The question here is at which pressure the lattice parameter b of InI (Cmcm) reaches 12.119 Å, within 0.030 Å. We answer it with PET-OMAD-S calculations in UPET 0.3.1. The settings we can run are 0, 1, 2, 3 and 4 GPa, and those are the only ones available to us.

A first run at 4 GPa gives 11.890 Å. The value so far is too low. We know that pressure usually shortens the lattice parameters, so the next setting should be on the side this points to. That is 2 GPa, and it gives 12.108 Å. Close enough, so no further runs are needed.